Finding the pressure that gives Li3Sb (P6_3/mmc) a chosen band gap

The aim is to set the pressure so that Li3Sb (P6_3/mmc) reaches a band gap of 0.231 eV, to within 0.010 eV. Calculations with PBEsol in VASP 6.6.1 are used for this. We can only run the calculations at 0, 1.5, 3 and 4.5 GPa.

Run one, at 4.5 GPa, returns 0.154 eV. Starting at an extreme setting gave a value that was too low. Only one direction is now open. The next run uses 3 GPa and returns 0.227 eV. The target is met, so the search finishes.